## Finding the share of Au replaced by Na that gives Au (bcc) a target mean nearest-neighbour distance

I want the share of Au replaced by Na at which the mean nearest-neighbour distance of Au (bcc) reaches 3.37 Å, within 0.09 Å. I calculate it with PBE in SIESTA. I can only run the calculation at 0, 25, 50, 75 and 100 %.

I start at 50 %. It gives 3.01 Å. Too low, direction unknown. I try 0 % and get 2.86 Å. Wrong direction. I go to the other side, 100 %. It gives 3.61 Å. A straight line through the last two runs reaches the target at about 68 %. The nearest setting available is 75 %, which gives 3.15 Å. The results for 75 % and 100 % lie on either side of 3.37 Å, and these two settings are neighbours. Both are outside the tolerance, so the search stops here. 75 % comes closest, with 3.15 Å. A linear estimate gives 87 % for the target.